Selecting one of the crystals that contain antimony by mean nearest-neighbour distance

Among 11 crystals that contain antimony, I searched for one with a mean nearest-neighbour distance within 0.030 Å of 3.137 Å, calculating the candidates one at a time with PET-OMAD-S in UPET 0.3.1.

The mean atomic mass of each candidate is already known and is listed below.

\begin{tabular}{lrr}
\hline
candidate & structure & mean atomic mass (u) \\
\hline
La4SbP3 & Pm-3m & 96.29 \\
In3CuSb2S2 & P-4m2 & 89.46 \\
In3B3Sb5As & P3m1 & 88.38 \\
GeSnSb4S8 & Cm & 66.78 \\
NaSb & P2\_1/c & 72.38 \\
Ta3SbO10 & Pmm2 & 58.90 \\
Sc6InB2Sb & P4/mmm & 52.79 \\
Al3Ga3Sb5As & P3m1 & 81.15 \\
Cs2AgSbI6 & P4/mmm & 125.69 \\
Al3In2Sb2As3 & Cm & 77.89 \\
In4B2Sb3P3 & P3m1 & 78.26 \\
\hline
\end{tabular}

I relied on a trend seen in earlier results for crystals that contain antimony: where the mean atomic mass is higher, the mean nearest-neighbour distance is mostly larger as well.

I started with NaSb, which gives 3.038 Å. The result lies below the target, so the next candidate was Al3In2Sb2As3, with a higher mean atomic mass of 77.89 u. Its result is 2.542 Å. The result for Al3In2Sb2As3 moved away from the target, against the rule of thumb, so the mean atomic mass is not all that counts. I continue the search. Since the result is too low, the next candidate has a higher mean atomic mass. I chose Cs2AgSbI6 (125.69 u), which gives 3.150 Å. This crystal meets the target of 3.137 Å, and I ended the search here.